### Finding the share of Ge replaced by Si at which Mg2Ge (antifluorite) reaches a given mean nearest-neighbour distance

The task is to determine at which share of Ge replaced by Si the mean nearest-neighbour distance of Mg2Ge (antifluorite) comes to 2.7422 Å within 0.0006 Å. Each run is an r2SCAN calculation in VASP. Only the settings 0, 25, 50, 75 and 100 % are open to calculation, so the search proceeds over this list alone.

A first calculation at 25 % yields 2.7461 Å.

We are above the target and do not yet know the direction to move in, so we calculate at 75 % as well and get 2.7419 Å.

That is close enough to 2.7422 Å to meet the tolerance, and the search is therefore finished.